Task: find the shear strain between [001] and [110] at which the minimum direct gap of BaTiO3 (cubic perovskite) reaches 1.790 eV, within 0.010 eV. Calculations with PBE in CP2K answer this. The available settings are 0, +1.8, +3.6 and +5.4 %, and nothing in between can be run.

Starting at 0 % yields 1.872 eV. Already at an end of the range, the first run gave a value that is too high. That leaves settings on one side only. Next is +3.6 %, which gives 1.702 eV.

By a linear estimate, the target lies near +1.7 %. The next run uses the nearest setting, +1.8 %, and returns 1.790 eV. Close enough to 1.790 eV. The search stops after three runs.